### Finding a suitable ionisation energy among films that contain aluminium

The task was to find which of 12 films that contain aluminium had an ionisation energy of 5.057 eV, within 0.030 eV. The ionisation energy was calculated with PBE in GPAW 26.7.0 for one candidate at a time. The crystal structures used here had been relaxed beforehand with r2SCAN. For each candidate, the band gap was known from earlier calculations. The values were as follows.

```
candidate         crystal structure                    film  band gap (eV)
AlGaIn2P4(010)                   Cm                   8.1 Å            1.4
Al2GaAs3(100)                  Imm2                  12.1 Å            1.1
AlSb(110)               zinc blende                  10.9 Å            0.6
AlGa3P2N2(010)                   Cm                   8.8 Å            1.4
GaAlSb2(010)                 Pmc2_1                   7.5 Å            0.8
Al3AsPN(11-20)                 P3m1                   3.7 Å            1.7
Al2GaSb2As(010)                Imm2                  12.7 Å            0.5
Al2SbAs(110)                      –  9 Å, As at the surface            0.9
Al2SbP(110)                       –   9 Å, P at the surface            0.8
AlN(110)                zinc blende                   4.7 Å            1.7
AlGaInAs3(11-20)               P3m1                   4.1 Å            1.8
InAlN2(010)                  Pna2_1                  10.0 Å            1.3
```

Earlier results for films that contain aluminium showed that those with a larger band gap mostly had a higher ionisation energy, and this was used to guide the choice of candidates. The first candidate was GaAlSb2(010), with a calculated ionisation energy of 4.582 eV. This was too low, so a crystal with a larger band gap was chosen next: Al3AsPN(11-20), whose band gap was 1.7 eV. It gave 5.348 eV. Since the result was above the target, I moved to a smaller band gap and took InAlN2(010) (1.3 eV). This gave 5.454 eV. Contrary to the rule of thumb, the result for InAlN2(010) was further from the target. So the band gap was not all that counted, and I carried on with the search. Because the result was too high, the search turned to a smaller band gap. Al2SbAs(110), with a band gap of 0.9 eV, gave 5.000 eV. The last two results, joined by a straight line, pointed to a band gap of about 1.0 eV. The next candidate was therefore Al2GaAs3(100), with 1.1 eV, and it gave 5.069 eV. This crystal was therefore the one sought, found after five runs.